Using PET-OMAD-S in UPET, we look through 8 crystals that contain niobium one by one for a Grüneisen parameter of 2.054, within 0.020.

From previous calculations, the bulk modulus of each candidate is as follows.

```
candidate,bulk modulus (GPa)
KNbS2 (P6_3/mmc),75
NbV3Fe4Sb4 (P-43m),160
TiNbN2 (P-6m2),272
NbAsP (Cm),135
TaNb2N3 (R32),302
NbWMo2 (Heusler),244
Ta3NbP4 (C2),196
NaNbO3 (R3c),111
```

The choice is guided by earlier results for crystals that contain niobium, in which candidates with a higher bulk modulus mostly have a larger Grüneisen parameter. We start with KNbS2, which gives 1.326. Since the value is too low, a crystal with a higher bulk modulus comes next. That is TiNbN2, at 272 GPa, and it yields 2.062. This is the crystal we were looking for, so the search ends here.